We want to find the biaxial strain in the (001) plane at which the minimum direct gap of Pb5Te3Se2 (C2/m) comes to 0.69 eV, to within 0.01 eV, using r2SCAN calculations in VASP. Before these calculations, the structures had already been relaxed with PBEsol. Only the settings -1, -0.5, 0, +0.5 and +1 % are available for runs.

A first run at 0 % yields 0.72 eV. The value is above the target. With only one point we cannot yet see the direction, so the next run was at +1 %, giving 0.76 eV. The value moved the wrong way, so the next setting is -1 %, on the other side, with a result of 0.65 eV. A straight line through the last two runs reaches the target at about -0.27 %. The nearest setting available is -0.5 %, and it gives 0.69 eV. That meets the target of 0.69 eV within the tolerance, which ends the search after four runs.